## The lattice parameter a of TiTaW2Si4 (Pmm2) as a function of share of Si replaced by Zn

Calculations with PBE, done in VASP 6.6.1, are used to find the share of Si replaced by Zn at which the lattice parameter a of TiTaW2Si4 (Pmm2) comes to 2.924 Å, within a tolerance of 0.005 Å. For reference, the available settings are 0, 6.25, 12.5 and 25 %, and no others.

The first run, at 12.5 %, gives 2.973 Å. That lies too high. To see how the value responds, a second run follows at 0 %, giving 3.019 Å. The last two points define a straight line that meets the target at about 25.8 %. At 25 %, the closest available setting, the value is 2.926 Å. That is close enough to the target of 2.924 Å, and the search stops here.